Among 8 crystals of space group Pmm2, we want one whose volume per atom comes to 13.85 Å³, within 0.50 Å³. The calculations use PBEsol in ABINIT, one candidate at a time.

For every candidate, the mean atomic mass is known in advance:

| candidate | mean atomic mass (u) |
|---|---|
| TiSnPb2O6 | 68 |
| BaZr2PbO6 | 62 |
| Si2GeSn | 62 |
| Ba2ScTaO6 | 60 |
| BaHf2PbO6 | 80 |
| Ca2TiSnO6 | 34 |
| BaTi2PbO6 | 54 |
| LaZrHf2 | 147 |

Here is a helpful pattern from earlier results: among crystals of space group Pmm2, the mean atomic mass and the volume per atom mostly rise together. So we let the mean atomic mass guide our choice.

We start with TiSnPb2O6. Its volume per atom comes out as 13.17 Å³. That is too low, so next we try a crystal with a higher mean atomic mass: BaHf2PbO6, whose mean atomic mass is 80 u. It gives 14.18 Å³. That is the crystal we wanted. The search ends here.